Among 15 crystals of four elements, one with an effective electron mass of 0.56 mₑ to within 0.07 mₑ was sought. Candidates were calculated one at a time with LAK in VASP. All crystal structures were relaxed beforehand with LDA.

Listed below is the minimum direct gap for each candidate, as known from earlier calculations.

<table>
<tr><th>candidate</th><th>minimum direct gap (eV)</th></tr>
<tr><td>CsLiPb2Cl6 (P4/mmm)</td><td>2.4</td></tr>
<tr><td>TaAlSi2O8 (I-4m2)</td><td>5.2</td></tr>
<tr><td>LuTaSi2O8 (I-4m2)</td><td>4.4</td></tr>
<tr><td>TaPb2BiO6 (I4/m)</td><td>2.4</td></tr>
<tr><td>SrCaZr2O6 (Imm2)</td><td>4.5</td></tr>
<tr><td>Al3Ga3Sb5P (P3m1)</td><td>0.6</td></tr>
<tr><td>Li2NbBiO6 (R3)</td><td>2.2</td></tr>
<tr><td>Li2Bi2Se3S (Imm2)</td><td>1.0</td></tr>
<tr><td>TaSn2BiO6 (I4/m)</td><td>2.2</td></tr>
<tr><td>ScTaSi2O8 (I-4m2)</td><td>4.8</td></tr>
<tr><td>Lu2AlGaO6 (C2/m)</td><td>5.0</td></tr>
<tr><td>Ba2ZrPbO6 (P4/mmm)</td><td>2.8</td></tr>
<tr><td>BaSrZr2O6 (Pmm2)</td><td>4.3</td></tr>
<tr><td>RbLiPb2Cl6 (P4/mmm)</td><td>2.4</td></tr>
<tr><td>Ba2ZrSnO6 (P4/mmm)</td><td>5.1</td></tr>
</table>

The choice of candidates was guided by earlier results for crystals of four elements, in which those with a larger minimum direct gap mostly show a larger effective electron mass.

The search opens with ScTaSi2O8, whose effective electron mass comes out at 1.86 mₑ.

As the value is above the target, Li2Bi2Se3S is chosen next for its smaller minimum direct gap of 1.0 eV, and it gives 0.11 mₑ.

Since the value is below the target, the next choice is TaSn2BiO6, whose minimum direct gap is larger at 2.2 eV. The result is 0.39 mₑ.

The linear estimate based on the last two results is a minimum direct gap of about 2.9 eV. Of the candidates not yet calculated, Ba2ZrPbO6 (2.8 eV) lies nearest and yields 0.31 mₑ.

Against the expectation from the minimum direct gap, Ba2ZrPbO6 moves the result away from the target, showing that other factors matter as well. Since the value falls short, a candidate with a larger minimum direct gap comes next. That is BaSrZr2O6 (4.3 eV), which gives 0.61 mₑ.

The search thus ends with this crystal, which meets the target within the tolerance.